At which pressure does the density of ZnSe (zinc blende) come to 5.131 g/cm³, within 0.006 g/cm³? This is answered by PBE calculations carried out in Quantum ESPRESSO 7.5. The settings available for runs are limited to 0, 0.5, 1 and 1.5 GPa.

The calculation at 0 GPa yields 5.087 g/cm³. It is known that pressure raises the density. With the current value too low, 0.5 GPa was therefore chosen next, and 5.128 g/cm³ was obtained. With this, 5.131 g/cm³ is matched within the tolerance after two runs, and the search is closed.